Which biaxial strain in the (110) plane gives TiO2 (P4_2/mnm) a strain normal to the plane of -1.0 %, within 0.1 %? Runs with PBEsol in ABINIT settle this. The runs are restricted to -3, -1.5, +1.5 and +3 %, and no other settings are available.

A first calculation at +1.5 % yields -0.5 %. So far the result is too high, and a crystal that is stretched in a plane usually gets thinner across it. This points to +3 %, where we obtain -1.1 %. This is within the tolerance of the target, so the search ends here. Exactly -1.0 % corresponds, by interpolation, to about +2.75 %.